Goal: a maximum zone-centre phonon frequency without LO shift of 290.04 cm⁻¹ (tolerance 20.00 cm⁻¹) among 9 crystals of two elements. Method: PET-OMAD-S+D3(BJ) in UPET 0.3.1, one candidate per run.

For each candidate, the bulk modulus from earlier calculations is as follows.

```
candidate,bulk modulus (GPa)
Sb2Se3 (R-3m),49.5
InN (zinc blende),137.6
SnC7 (P-43m),285.0
GaAs (zinc blende),69.8
Sn3N4 (I-43d),77.8
InAs (wurtzite),58.5
Sb2S3 (R-3m),47.5
CdSe (zinc blende),56.3
AlAs (wurtzite),70.3
```

For crystals of two elements, earlier results show that a higher bulk modulus mostly goes with a higher maximum zone-centre phonon frequency without LO shift, and I choose the next candidate on that basis.

I began with InN, whose maximum zone-centre phonon frequency without LO shift I calculated as 468.78 cm⁻¹.

Since the value exceeds the target, I took Sn3N4, whose bulk modulus is lower at 77.8 GPa. The result was 703.10 cm⁻¹.

The result for Sn3N4 moved away from the target, against the rule of thumb, so bulk modulus alone does not settle the matter. I continued the search. Since the value exceeds the target, I took Sb2S3, whose bulk modulus is lower at 47.5 GPa. The result was 292.98 cm⁻¹.

That matches the target of 290.04 cm⁻¹ within the tolerance, so this is the crystal I was after.